I search for the strain along [001] under uniaxial stress that gives Zn2GeSnO6 (C2/m) a minimum direct gap of 2.162 eV (tolerance 0.007 eV), calculating with r2SCAN in VASP. Runs are possible at -2, -1, 0, +1 and +2 % only, so I have to work with those points.

The first setting I try is 0 %. Result: 2.178 eV. Too high, and the direction is unknown after one run. Second run at -1 %: 2.217 eV. Moving this way makes it worse, so the next run is at +1 % instead. Result: 2.141 eV. Search finished with no setting inside the tolerance. 0 % and +1 % sit next to each other and their results enclose 2.162 eV. The better of the two is 0 %, giving 2.178 eV. A straight line through both results crosses 2.162 eV at about +0.4 %.

Table of all runs so far, in the order made:

| strain (%) | minimum direct gap (eV) |
|---|---|
| 0 | 2.178 |
| -1 | 2.217 |
| 1 | 2.141 |